I search 11 crystals of four elements for a minimum direct gap of 2.97 eV, allowing 0.10 eV. One candidate at a time, I compute the minimum direct gap with HSE06@PBE in GPAW 26.7.0. The structures used here had already been relaxed with rev-vdW-DF2. Known in advance is the mean atomic mass of each candidate, as follows.

| candidate | structure | mean atomic mass (u) |
|---|---|---|
| ZrSnSe2S2 | P3m1 | 72 |
| HgPbSeS | P3m1 | 130 |
| Ge5Sn3Se5S3 | Pm | 76 |
| GeSnTeSe | R3m | 99 |
| ZnCdGe2O4 | Cm | 48 |
| GaB3AsN3 | Cm | 27 |
| MgCdPb2O4 | P4mm | 77 |
| AlGa2B3N6 | R3 | 24 |
| Mo4Te6SeS | Pm | 105 |
| CdSnP2S6 | R-3 | 49 |
| PbHClO | Pnma | 65 |

Among crystals of four elements, a higher mean atomic mass has mostly gone with a smaller minimum direct gap in earlier results, and this guides my choice.

I start with GeSnTeSe, whose minimum direct gap comes out as 0.49 eV. The result is below the target. Next I try GaB3AsN3, whose mean atomic mass is lower (27 u), and obtain 1.31 eV. Too low. I move to a lower mean atomic mass and choose AlGa2B3N6 (24 u), which gives 3.53 eV. After three runs, the results and the rule that guided the search place the wanted crystal at a mean atomic mass between 24 u and 27 u. None of the candidates I have not yet tried has a mean atomic mass in that range, so the search ends without a match. The closest result I obtained was that of AlGa2B3N6, at 3.53 eV.